**Looking through crystals that contain aluminium for a given minimum direct gap**

The task here is to find, among 14 crystals that contain aluminium, a crystal whose minimum direct gap is 2.54 eV within 0.07 eV. Each candidate is calculated in turn with rVV10 in the unnamed code.

Before the search begins, the mean atomic mass is known for all candidates. The values are listed below.

| candidate | structure | mean atomic mass (u) |
|---|---|---|
| AlInP2 | Pmc2_1 | 50.94 |
| AlN | P-6m2 | 20.49 |
| AlB5N6 | P-62m | 13.76 |
| AlBN2 | Pmma | 16.45 |
| GaAlP2 | P-4m2 | 39.66 |
| Mg2Al2Se5 | P-3m1 | 55.27 |
| AlB2Sb3 | Amm2 | 68.98 |
| RbKAl2H8 | Cmmm | 15.55 |
| AlS | P6_3/mmc | 29.52 |
| Al2B2AsN3 | Pmm2 | 24.07 |
| RbKAl2Br8 | Cmmm | 68.15 |
| AlB3N4 | P-6m2 | 14.43 |
| AlBN2 | Amm2 | 16.45 |
| AlGa2BP4 | Pmm2 | 37.64 |

To guide the choice, we rely on earlier results for crystals that contain aluminium: in these, a higher mean atomic mass is mostly found together with a smaller minimum direct gap.

The search opens with Mg2Al2Se5, which gives 0.93 eV. Too low. Following the rule of thumb, we move to a lower mean atomic mass and calculate AlBN2 (Pmma) (16.45 u), which gives 2.56 eV. The result agrees with the target within the tolerance, so the search ends with this crystal.